# Dependence of the band gap of SiC (wurtzite) on the biaxial strain in the plane normal to [001]

This section determines the biaxial strain in the plane normal to [001] that brings the band gap of SiC (wurtzite) to 1.99 eV, to within 0.04 eV, using r2SCAN as implemented in the unnamed plane-wave code. Calculations are available only at the settings -4.54, 0, +1.07 and +1.89 %.

The search begins at +1.89 %, where the result is 2.78 eV.

First run: extreme setting, value too high. Only the settings on one side remain, so +1.07 % comes next. Result: 2.77 eV.

Since the previous step was in the right direction but too short, the search goes further, to 0 %, where the result is 2.65 eV.

A linear estimate from the last two results places the target near -5.88 %. The closest setting that can be used is -4.54 %, and it yields 1.99 eV.

Since this value is within the tolerance of the target value, no further runs are needed.